# Which biaxial strain in the (111) plane puts the band gap of K2SiF6 (Fm-3m) where I want it

Goal: a band gap of 8.130 eV for K2SiF6 (Fm-3m), within 0.006 eV, by tuning the biaxial strain in the (111) plane. Calculations: PBE in GPAW 26.7.0. The structures are not relaxed at this level. I took them from an LDA relaxation done beforehand. I can only run the calculations at -1, -0.5, 0, +0.5 and +1 %.

I started at 0 % and got 8.162 eV. The value is above the target. To find out which way to move, I ran -0.5 %, which gives 8.190 eV.

Drawing a straight line through the last two points puts the target near +0.57 %. At +0.5 %, the nearest available, the result is 8.126 eV. That matches 8.130 eV within tolerance. Done.